**Search over strain along [001] under uniaxial stress for a chosen band gap of HfSnO4 (Cmmm)**

The task is to find the strain along [001] under uniaxial stress at which HfSnO4 (Cmmm) has a band gap of 4.064 eV, to within 0.010 eV. I use G0W0@PBE in ABINIT 10.8.3 for the runs. The crystal structures used here had been relaxed beforehand with PBEsol. The workflow only runs at a fixed set of settings, so I can choose among -2.4, -1.2, 0, +1.2 and +2.4 % and no other values.

At 0 %, the first calculation yields 4.002 eV. The value is below the target. With a single run I cannot tell which direction raises it, so I try -2.4 % next and get 4.133 eV. Drawing a straight line through the last two points, I expect the target at about -1.1 %. The run at -1.2 %, the nearest setting, gives 4.070 eV. The value is within the tolerance, which completes the search in three runs.